# Finding the pressure that gives InAgAu2Sn (P3m1) a target density

For InAgAu2Sn (P3m1), find the pressure that gives a density of 11.615 g/cm³, within 0.040 g/cm³. Method PBE, program VASP. Settings other than 0, 2, 4 and 6 GPa cannot be run.

First run at 4 GPa: 11.388 g/cm³.

The result so far is too low, and pressure raises the density. 6 GPa is therefore next and gives 11.636 g/cm³.

This is within tolerance, and the search ends after two runs.